The question is at which share of Mg replaced by Cd the band gap of Mg4SiSnO8 (F-43m) comes to 4.00 eV, within 0.10 eV. It was answered by calculations with r2SCAN using the unnamed plane-wave code. Runs are restricted to the settings 0, 25, 50, 75 and 100 %.

A first run was made at 50 % and gave 2.02 eV.

As the value was too low and the direction of change was not yet known, a second run was made at 0 %. It gave 3.96 eV. As this falls within the tolerance, no further settings were examined.